Which of the crystals of three elements has the wanted mean nearest-neighbour distance?

We search 10 crystals of three elements for a mean nearest-neighbour distance of 2.05 Å, within 0.03 Å, calculating one candidate after another with SevenNet-l3i5 as implemented in SevenNet 0.13.0.

Each candidate's mean atomic mass is known in advance, as the following table shows.

| candidate | mean atomic mass (u) |
|---|---|
| Sr2PdSe3 (Immm) | 86 |
| Sr4Al6O13 (I-43m) | 31 |
| In3As2P (Imm2) | 88 |
| AlGa3Sb4 (Pmm2) | 90 |
| NbMoN2 (P-6) | 54 |
| NaHF2 (R-3m) | 15 |
| Ga2InSb3 (Cmc2_1) | 103 |
| CeIr3B (Pm-3m) | 146 |
| CuAg5Sn2 (Pmm2) | 105 |
| NaCrO2 (R-3m) | 27 |

Among crystals of three elements, earlier results indicate that the mean atomic mass and the mean nearest-neighbour distance tend to rise together. This is used to guide the choice.

First up is AlGa3Sb4, which gives 2.68 Å.

That is too high, so we turn to a crystal with a lower mean atomic mass: Sr4Al6O13, whose mean atomic mass is 31 u. It gives 1.92 Å.

A linear estimate from the last two results points to a mean atomic mass near 41 u. The nearest remaining candidate is NbMoN2, at 54 u, which yields 2.04 Å.

So this crystal is the one sought, found in three runs.